## Controlling the transverse strain of GeSe (Pnma) by strain along [001] under uniaxial stress

For GeSe (Pnma), we seek the strain along [001] under uniaxial stress at which the transverse strain comes to 0.250 % within 0.040 %, using rev-vdW-DF2 calculations in Quantum ESPRESSO. Calculations are available only at -1.5, -0.75, +0.75 and +1.5 %, so the answer must be chosen from these settings.

The first run, at +0.75 %, gives -0.183 %. It is known that a crystal that is stretched in one direction usually shrinks across it. The present value is too low, so the search moves to -1.5 % and obtains 0.416 %. From a linear estimate based on the last two runs, the target should lie near -0.88 %. The run at -0.75 %, the nearest available setting, gives 0.236 %. With this result inside the tolerance, the search stops.